**Finding the pressure that gives Ru2SiGe (P2_1) the wanted volume per atom**

For Ru2SiGe (P2_1), the task is to tune the pressure until the volume per atom is 13.30 Å³ to within 0.02 Å³. The calculations were done with PBEsol in GPAW. Only 0, 1.5, 3 and 4.5 GPa are available as settings for the runs, so intermediate values can't be checked directly.

The first run, at 0 GPa, gives 13.52 Å³. As the value is too high and pressure lowers the volume per atom, the search shifts to 3 GPa. That run gave 13.33 Å³. That was a step in the right direction but too small. At 4.5 GPa, further on, the result is 13.25 Å³. No setting hits the target here. 3 GPa and 4.5 GPa are neighbours, and 13.30 Å³ lies between their results, but neither lands within the tolerance. The closest is 3 GPa, with 13.33 Å³. A straight line between the two results reaches 13.30 Å³ at about 3.6 GPa.